How the biaxial strain in its plane sets the mean nearest-neighbour distance of ZrPbPBr (single layer)

The task: find the biaxial strain in its plane at which ZrPbPBr (single layer) has a mean nearest-neighbour distance of 2.7092 Å, give or take 0.0007 Å. Calculations with PBE, run in CP2K 2026.2, will answer it. For this question, the allowed settings are 0, +0.8, +1.6 and +2.4 %. A run at any other setting is not possible.

As a first run, we take +0.8 %. This gives 2.7046 Å.

So far the value is too low. Since stretching a crystal usually moves its atoms apart, the next setting should lie on the side this points to, so we try +1.6 %. It gives 2.7090 Å.

Here the result matches the target of 2.7092 Å within the tolerance, and the search ends.